## Selecting one of the crystals of space group P3m1 by minimum direct gap

Which of 13 crystals of space group P3m1 has a minimum direct gap of 2.01 eV, within 0.10 eV? I calculated the minimum direct gap with HSE06@PBE in GPAW, one candidate at a time. The structures used here were relaxed beforehand with PBEsol.

For all candidates, the mean atomic mass was known beforehand. It is listed here.

| candidate | mean atomic mass (u) |
|---|---|
| AlGaIn4P6 | 61.8 |
| Cd6Te5Se | 116.0 |
| CdPbSeS | 107.7 |
| Ca2BiCl | 81.1 |
| AlGaIn2P4 | 56.3 |
| YAlO3 | 32.8 |
| ZnCd2S3 | 64.4 |
| HgPbSe2 | 141.4 |
| Mg3Zn2CdTe6 | 90.1 |
| Ba3SrTaNbO9 | 61.2 |
| CaZnTeSe | 78.0 |
| Mg3Zn2CdO6 | 34.3 |
| BaHfS3 | 82.4 |

For crystals of space group P3m1, earlier results indicate that a higher mean atomic mass mostly goes with a smaller value of minimum direct gap, and I chose the candidates with this in mind. My first calculation was for CaZnTeSe. The result is 2.29 eV. That is too high, so I turned next to a crystal with a higher mean atomic mass: BaHfS3, whose mean atomic mass is 82.4 u. It gives 2.64 eV. The rule of thumb failed for BaHfS3, whose result moved away from the target. The mean atomic mass is not the only factor, so I went on with the search. Since the result is too high, the next candidate has a higher mean atomic mass. I chose Mg3Zn2CdTe6 (90.1 u), which gives 1.96 eV. I therefore take this crystal as the answer to the search, after three runs in total.